Among 11 crystals that contain oxygen, the aim was to find one whose minimum direct gap is 6.8 eV, give or take 0.2 eV. Each candidate was calculated in turn with r2SCAN+D3(BJ), using GPAW 26.7.0. Bear in mind that the structures were relaxed with a different method, PBE, before these runs. For guidance, the table below gives the known mean atomic mass of each candidate.

| candidate | mean atomic mass (u) |
|---|---|
| CO2 (R32) | 14.67 |
| NaLiO (half-Heusler) | 15.31 |
| ZnGeO3 (R-3) | 37.20 |
| SiO2 (R32) | 20.03 |
| ZnO (rock salt) | 40.69 |
| ZnCd3O4 (P-43m) | 58.33 |
| LaCuO2 (R-3m) | 58.61 |
| Al2O3 (R-3c) | 20.39 |
| GeO2 (R32) | 34.88 |
| AlGa2InO6 (R3) | 37.72 |
| SnO2 (R32) | 50.24 |

Earlier results for crystals that contain oxygen show that those with a higher mean atomic mass mostly have a smaller minimum direct gap, and I used that to guide the choice.

For GeO2, the first candidate, the minimum direct gap came out as 3.8 eV. Since the result is below the target, I picked CO2, whose mean atomic mass is lower, at 14.67 u. It came out at 6.7 eV. So this is the crystal in question, and the search ended after two runs.